Target ionisation energy within films that contain oxygen: candidate search

From 15 films that contain oxygen, a crystal with an ionisation energy of 7.342 eV, within 0.200 eV, is to be found. Candidates are calculated singly with LDA in GPAW.

From previous calculations, the mean nearest-neighbour distance is available for each candidate. These values are given below.

| candidate | crystal structure | film | mean nearest-neighbour distance (Å) |
|---|---|---|---|
| ZrHfO4(010) | Pmmn | 5.3 Å | 2.056 |
| Ga2O3(0001) | R-3c | 9.0 Å | 1.893 |
| HfGeO4(100) | Cmmm | 9.7 Å | 1.894 |
| HfWO4(001) | P2_1/c | 10.2 Å | 1.925 |
| Ba2SnO4(001) | I4/mmm | 13.2 Å | 2.228 |
| Ge3S2O4(101) | – | 7 Å, S at the surface | 1.942 |
| NaCNO(11-20) | R3m | 5.2 Å | 1.458 |
| GeO2(0001) | P3_121 | 7.5 Å | 1.761 |
| MgZnO2(001) | – | 8 Å, Zn at the surface | 2.081 |
| MgCdO2(001) | – | 8 Å, Cd at the surface | 2.085 |
| MgO(001) | rock salt | 8.3 Å | 2.074 |
| MgGeO3(11-20) | R-3 | 9.8 Å | 1.872 |
| MgSiO3(001) | Pnma | 7.1 Å | 1.800 |
| ZrO2(100) | P4_2/nmc | 3.6 Å | 1.955 |
| YTaO4(010) | P2/c | 16.1 Å | 1.943 |

The choice is guided by a trend seen in earlier results for films that contain oxygen: as the mean nearest-neighbour distance rises, the ionisation energy mostly falls. For MgO(001), the first candidate, the ionisation energy comes out as 5.529 eV. The result is too low. MgGeO3(11-20), whose mean nearest-neighbour distance is smaller at 1.872 Å, follows and gives 7.256 eV. This matches 7.342 eV within the tolerance, so the search is concluded with this crystal.